This search covers 11 crystals that contain magnesium, and the aim is an elastic constant C12 of 55.39 GPa within 1.00 GPa. Candidates are calculated one by one with LDA in Quantum ESPRESSO 7.5.

The table below lists the formation energy for each candidate, taken from earlier calculations.

| candidate | structure | formation energy (eV/atom) |
|---|---|---|
| MgNi3Si | Pm-3m | 0.082 |
| MgS | rock salt | −1.599 |
| MgZn2Se3 | P3m1 | −0.835 |
| Mg2Si | antifluorite | −0.171 |
| MgO | rock salt | −3.081 |
| MgHgS2 | R3m | −0.870 |
| Mg2AgSb | Heusler | −0.152 |
| Mg2Ge | antifluorite | −0.312 |
| MgHgO2 | R-3m | −1.829 |
| Mg3Sb | Cu3Au type | −0.202 |
| MgPb2S3 | P-3m1 | −0.895 |

The choice draws on earlier results for crystals that contain magnesium: those with a higher formation energy mostly show a lower elastic constant C12.

1. The first candidate is Mg3Sb, with an elastic constant C12 of 37.05 GPa.
2. Too low. Next comes MgPb2S3, whose formation energy is lower, at −0.895 eV/atom, and its result is 45.05 GPa.
3. Drawing a straight line through the two latest results gives a formation energy of about −1.791 eV/atom. Among the remaining crystals, MgHgO2 (−1.829 eV/atom) is nearest, with a result of 56.26 GPa.

Thus the crystal being looked for is found after three runs.